The aim is to find which of 13 crystals of space group P-3m1 that contain oxygen has an elastic constant C44 of 94.5 GPa, within 3.0 GPa, calculating one candidate at a time with MACE-MPA-0 in MACE. Each candidate's formation energy, taken from earlier calculations, appears in the following table.

\begin{tabular}{lr}
\hline
candidate & formation energy (eV/atom) \\
\hline
LaScAl2O6 & -3.25 \\
GaCu2BiO4 & -1.09 \\
MgCu2SiO4 & -1.52 \\
TiSiO4 & -2.99 \\
Lu2O3 & -3.77 \\
Y2O3 & -3.64 \\
AlGaCu2O4 & -1.83 \\
La2SeO2 & -3.24 \\
LuYO3 & -3.70 \\
LaIn2BiO6 & -2.09 \\
CdCu2SiO4 & -1.04 \\
SrTiAl2O6 & -2.92 \\
Nb3CO2 & -1.36 \\
\hline
\end{tabular}

Guiding the choice is a rule from earlier results for crystals of space group P-3m1 that contain oxygen: as formation energy rises, elastic constant C44 mostly falls. The first candidate is LaScAl2O6, with an elastic constant C44 of 121.3 GPa. Since the result is too high, LaIn2BiO6 is chosen next for its higher formation energy of -2.09 eV/atom, and it gives 57.5 GPa. Next, SrTiAl2O6 is chosen, since its formation energy of -2.92 eV/atom lies nearest to the -2.76 eV/atom given by a straight line through the last two results. It gives 96.6 GPa. This crystal is the one that was looked for, and the search ends here.